Screening crystals that contain silver for a given band gap

Sought: a crystal among 12 crystals that contain silver with a band gap of 1.696 eV, to within 0.200 eV. Calculations use HSE06 in VASP 6.6.1, one candidate after another. Before these calculations, all structures had been relaxed with r2SCAN. The known mean atomic masses of the candidates are listed below.

| candidate | structure | mean atomic mass (u) |
|---|---|---|
| Ag4TeSe3S2 | Cm | 86 |
| La3AgSiS7 | P6_3 | 65 |
| Ag2HgGeTe3Se | Ama2 | 119 |
| LaAgO2 | R-3m | 70 |
| KMnAgCl6 | P312 | 46 |
| ZnCuAgSnS4 | I-4 | 60 |
| GaCu2AgSe4 | I-42m | 78 |
| Cs2InAgF6 | Fm-3m | 60 |
| YAgO2 | P6_3/mmc | 57 |
| CuAgHgGeSe4 | I-4 | 95 |
| In3AgAs2Te2 | P-4m2 | 107 |
| AlAgSe2 | P-4m2 | 73 |

Within crystals that contain silver, mean atomic mass and band gap mostly move in opposite directions in earlier results, with a higher mean atomic mass giving a smaller band gap. This guides which candidate comes next.

The first candidate is In3AgAs2Te2, and its band gap comes out as 0.372 eV.

The result is too low. Next is Ag4TeSe3S2, whose mean atomic mass is lower at 86 u, and it gives 0.000 eV.

Ag4TeSe3S2 goes the wrong way, which shows that mean atomic mass is not all that matters. The search continues from here. Since the value is too low, La3AgSiS7 follows, with its lower mean atomic mass of 65 u. The result is 2.817 eV.

The last two results, joined by a straight line, suggest a mean atomic mass of about 73 u. Among the remaining crystals, AlAgSe2 at 73 u is closest. It gives 1.834 eV.

Its result matches the target of 1.696 eV within the tolerance, and the search stops after four runs.